Among 10 crystals that contain selenium, one is sought whose effective hole mass equals 0.861 mₑ to within 0.030 mₑ. Candidates are calculated in turn with PBE+D3(BJ), using GPAW with local orbitals.

Earlier calculations provide the band gap for every candidate. These values are given in the following table.

| candidate | structure | band gap (eV) |
|---|---|---|
| Sb2TeSeS | R3m | 0.399 |
| InBi2SbTeSe5 | Cm | 0.356 |
| InBi2SbSe6 | Cm | 0.472 |
| Sb8SeS11 | Pm | 1.126 |
| BiSbTeSe2 | R3m | 0.390 |
| Sb4Se5S | Pmn2_1 | 0.824 |
| GaInSe2 | R3m | 0.301 |
| BiSbTeSeS | R3m | 0.730 |
| In2SeS | R3m | 0.546 |
| Ga3Te2Se | Cm | 0.790 |

Earlier results for crystals that contain selenium show that those with a larger band gap mostly have a larger effective hole mass. This guides the choice of candidates. Sb8SeS11 is calculated first and gives 1.001 mₑ. This is too high, so a crystal with a smaller band gap is taken next: Sb4Se5S, whose band gap is 0.824 eV. It gives 0.871 mₑ. Its value lies within the tolerance, and this crystal is accordingly the one that was sought. The search required two runs.